The search covers 11 crystals that contain oxygen, looking for a minimum direct gap of 3.345 eV within 0.070 eV. I calculated the minimum direct gap for one candidate at a time, with PBEsol in the unnamed plane-wave code. We already have the formation energy of each candidate from previous calculations. They are:

```json
[
  {"candidate": "TlCu7O4", "structure": "C2/m", "formation energy (eV/atom)": -0.40},
  {"candidate": "LuGaO3", "structure": "C2/m", "formation energy (eV/atom)": -2.75},
  {"candidate": "Mg3Zn2O5", "structure": "C2/m", "formation energy (eV/atom)": -2.21},
  {"candidate": "NbGaPb2O6", "structure": "Amm2", "formation energy (eV/atom)": -1.91},
  {"candidate": "Ta2O5", "structure": "C2/c", "formation energy (eV/atom)": -2.89},
  {"candidate": "LiSbO3", "structure": "R-3", "formation energy (eV/atom)": -1.72},
  {"candidate": "LaTaO4", "structure": "Pmn2_1", "formation energy (eV/atom)": -3.08},
  {"candidate": "YAlCO", "structure": "P6_3mc", "formation energy (eV/atom)": -1.69},
  {"candidate": "Zr4HfO10", "structure": "R-3m", "formation energy (eV/atom)": -3.48},
  {"candidate": "ZrHf2Pb3O9", "structure": "Cm", "formation energy (eV/atom)": -2.56},
  {"candidate": "ZrSiO4", "structure": "P4/nbm", "formation energy (eV/atom)": -3.11}
]
```

A helpful pattern from earlier work on crystals that contain oxygen is that those with a higher formation energy mostly have a smaller minimum direct gap. We can use that to decide which candidate to try.

I started with Zr4HfO10, which gives 3.711 eV.

That is too high, so the next candidate should have a higher formation energy: ZrSiO4, with a formation energy of −3.11 eV/atom. It gives 3.512 eV.

A linear estimate from the last two runs gives a formation energy of roughly −2.80 eV/atom. The nearest crystal still available is LuGaO3 (−2.75 eV/atom), with a result of 2.780 eV.

The last two results, joined by a straight line, reach the target at a formation energy near −3.03 eV/atom. LaTaO4 is the nearest remaining candidate, at −3.08 eV/atom, and comes out at 4.248 eV.

A straight line through the last two results puts the target at a formation energy of about −2.88 eV/atom. Of the crystals left, Ta2O5 comes nearest (−2.89 eV/atom), and it gives 3.354 eV.

That is close enough to 3.345 eV, so the search stops with this crystal.